**Dependence of the minimum direct gap of AlGa3O6 (Cm) on the pressure**

I looked for the pressure at which the minimum direct gap of AlGa3O6 (Cm) reaches 2.36 eV, within 0.02 eV, by calculating it with rVV10 in VASP. Prior to these calculations, the crystal structures were relaxed with PBE. Only 0, 2.5, 5, 7.5 and 10 GPa can be used as settings.

I started at 7.5 GPa, which gives 2.67 eV. The first result exceeds the target. To find out which way to go, I made a second run at 2.5 GPa and obtained 2.46 eV.

Drawing a straight line through the two most recent results puts the target at roughly 0.1 GPa. The nearest setting I can use is 0 GPa. It gives 2.35 eV. This is within the tolerance of the target, so I stopped the search here.